Screening crystals that contain boron by density

The search covers 13 crystals that contain boron. The goal is a density of 15.3 g/cm³, within 0.2 g/cm³. Each candidate is calculated in turn with PBE in VASP 6.6.1. The candidates and their known mean atomic mass are as follows:

| candidate | structure | mean atomic mass (u) |
|---|---|---|
| GaCuBSe4 | I-4 | 65.7 |
| Al4GaBN6 | Cm | 22.7 |
| RbNa2BO3 | Pmmn | 27.2 |
| VWB4 | P-6m2 | 46.3 |
| Mg2Ni3B | R-3m | 39.2 |
| WB | I4_1/amd | 97.3 |
| AlGaInBSb4 | Cm | 88.7 |
| AlBN2 | P-4m2 | 16.5 |
| Nb4BPS2 | P-3m1 | 59.7 |
| Ga2B2SbN3 | Amm2 | 40.6 |
| LaSc2BO6 | R32 | 33.6 |
| Mg3FeB8 | Cmmm | 17.9 |
| Ga3BSb4 | R3m | 88.4 |

In crystals that contain boron, mean atomic mass and density mostly rise together, according to earlier results. So a higher mean atomic mass points to a higher density. This guides the choice.

1. The first candidate is AlGaInBSb4. Its density comes out at 5.2 g/cm³.
2. The value is too low. So the next pick is WB, whose mean atomic mass is higher, at 97.3 u. It gives 15.4 g/cm³.

This crystal meets the target of 15.3 g/cm³. The search stops here.